A target ionisation energy among films with (100) faces that contain oxygen

I searched 13 films with (100) faces that contain oxygen for an ionisation energy of 7.79 eV, allowing 0.10 eV either way, calculating one candidate at a time with PBE in VASP.

For reference, this table shows the mean nearest-neighbour distance of each candidate from earlier calculations.

| candidate | crystal structure | film | mean nearest-neighbour distance (Å) |
|---|---|---|---|
| HfTiO4(100) | C2/m | 10.2 Å | 1.9525 |
| ScGaO3(100) | C2/m | 19.0 Å | 1.9063 |
| LiMnAsO4(100) | I-4 | 10.0 Å | 1.7891 |
| Na2Ag2TeO(100) | Cmm2 | 16.3 Å | 2.2085 |
| SrHfO3(100) | I4/mcm | 11.6 Å | 2.1285 |
| AlGaWO6(100) | P-42_1m | 6.9 Å | 1.8380 |
| LaAlO3(100) | I4/mcm | 5.4 Å | 1.9584 |
| MgTiO3(100) | C2/m | 12.7 Å | 1.8722 |
| Ti2O3(100) | Pnma | 3.9 Å | 1.9572 |
| MgSnO2(100) | P4/nmm | 7.8 Å | 2.0267 |
| SiGeO4(100) | P-42_1m | 4.4 Å | 1.6810 |
| NaCuO2(100) | C2/m | 11.5 Å | 1.9837 |
| ZnSiO3(100) | C2/m | 17.8 Å | 1.8116 |

I chose candidates using a trend from earlier results for films with (100) faces that contain oxygen. Within this group, a larger mean nearest-neighbour distance is mostly accompanied by a lower ionisation energy.

I started with Na2Ag2TeO(100), whose ionisation energy came out as 4.23 eV. The value lies below the target, so I went on to ZnSiO3(100), whose mean nearest-neighbour distance is smaller (1.8116 Å). It gave 6.27 eV. The result was below the target, so the next run was SiGeO4(100), with its smaller mean nearest-neighbour distance of 1.6810 Å. It gave 7.86 eV. That matches the target of 7.79 eV within the tolerance, which makes this crystal the one sought. The search took three runs.